I searched 14 crystals that contain sulfur for one with a mean nearest-neighbour distance of 2.2597 Å, allowing 0.0100 Å either way. The mean nearest-neighbour distance of each candidate came from a separate rev-vdW-DF2 calculation in VASP.

The mean atomic mass of every candidate was known beforehand. Here it is:

| candidate | structure | mean atomic mass (u) |
|---|---|---|
| GeSnSe2S2 | P3m1 | 68.90 |
| Pt2SeS3 | P-3m1 | 94.22 |
| PbSnS2 | Pmc2_1 | 97.51 |
| W3MoSe4S4 | Pmm2 | 90.97 |
| CrWSe2S2 | P3m1 | 76.32 |
| Nb2SeS3 | P3m1 | 60.16 |
| TiS3 | P2_1/m | 36.01 |
| W4SeS7 | P3m1 | 86.56 |
| TiWS4 | Cm | 59.99 |
| GeAs2Te2S2 | R3m | 77.40 |
| Ge2As2Te4S | R3m | 93.06 |
| CrGaS2Br2 | Pmm2 | 57.61 |
| NbPtS4 | P2/m | 69.37 |
| ZrHf2Te3Se2S | Cm | 113.45 |

Earlier results for crystals that contain sulfur show that those with a higher mean atomic mass mostly have a larger mean nearest-neighbour distance. That gives a sensible way to choose which candidate to try.

The first candidate is W3MoSe4S4, and its mean nearest-neighbour distance comes out at 2.4793 Å. The value is too high. Going to a lower mean atomic mass leads to Nb2SeS3 at 60.16 u, which gives 2.4977 Å. This time the rule of thumb failed: Nb2SeS3 ended up further from the target. Clearly there is more to it than the mean atomic mass, but the search continues. Since the value is too high, we look for a lower mean atomic mass. TiS3 has 36.01 u, and its result is 2.2571 Å. This is close enough to the target of 2.2597 Å, so the search ends here, after three runs.